## Memo: which of the crystals of three elements meets the wanted Debye temperature

I am looking for a crystal among 13 crystals of three elements whose Debye temperature is 1498 K, give or take 30 K. Each candidate is calculated separately with PBE in Quantum ESPRESSO. The candidates and their mean nearest-neighbour distances, taken from earlier calculations, are listed below.

| candidate | structure | mean nearest-neighbour distance (Å) |
|---|---|---|
| Sn3PbTe4 | Pm-3m | 3.224 |
| RbKH2 | P4/mmm | 2.943 |
| Ca3GeAs | Pm-3m | 2.977 |
| CsCdF3 | cubic perovskite | 2.463 |
| PtPb3S8 | R-3m | 2.534 |
| Al4P3N | P-43m | 2.138 |
| Al4N3F3 | C2 | 1.883 |
| K2ReI6 | Fm-3m | 3.040 |
| Sc4AlN5 | I4/mmm | 2.150 |
| B4PN3 | Cm | 1.626 |
| In3As2P | I-4m2 | 2.636 |
| Al4AsP3 | Cm | 2.392 |
| Zn4TeSe3 | P-43m | 2.518 |

Earlier results for crystals of three elements show that those with a larger mean nearest-neighbour distance mostly have a lower Debye temperature. This relation guides the choice among the candidates.

1. I began with Al4N3F3. Its Debye temperature comes out as 761 K.
2. That is too low, so the next candidate should have a smaller mean nearest-neighbour distance. I chose B4PN3, whose mean nearest-neighbour distance is 1.626 Å. It gives 1494 K.

That is within tolerance of the target, so this is the crystal the search was for.